Calculations with r2SCAN+rVV10 in VASP 6.6.1 are made one candidate at a time to find which of 12 crystals of space group P3m1 has a mean nearest-neighbour distance of 2.64 Å, within 0.04 Å. Each candidate is listed below with its mean atomic mass, which is already known.

```
candidate    mean atomic mass (u)
PdTeSe                     104.33
GaIn3Se2S2                  79.53
AlB5P2N4                    16.58
TiSi2C3                     23.34
Zr3Ni2PdSi3                 64.64
SiGe3Sn2                    80.57
Mo2Te2SeS                   93.02
HfPd4Te5Se5                109.14
MgPbTeSe                   109.52
Al2PN                       24.74
Ga3B3SbN5                   36.12
Re2SeS3                     91.26
```

Earlier results for crystals of space group P3m1 show that a higher mean atomic mass mostly comes with a larger mean nearest-neighbour distance. This trend guides the choice of candidates. First, Al2PN is calculated. Its mean nearest-neighbour distance is 2.04 Å. Too low. Moving to a higher mean atomic mass, the next candidate is GaIn3Se2S2 (79.53 u), with a result of 2.54 Å. Drawing a straight line through the two latest results gives a mean atomic mass of roughly 90.49 u. Among the candidates left, Re2SeS3 (91.26 u) is closest and gives 2.41 Å. With Re2SeS3, the result moved away from the target instead of toward it. The mean atomic mass evidently does not account for everything, and the search continues. With the result too low, the search turns to a higher mean atomic mass. MgPbTeSe, with 109.52 u, gives 2.71 Å. A linear estimate based on the last two results points to a mean atomic mass of about 105.26 u, and PdTeSe, the nearest remaining candidate at 104.33 u, yields 2.61 Å. This matches the target within the tolerance, so this crystal is the one sought.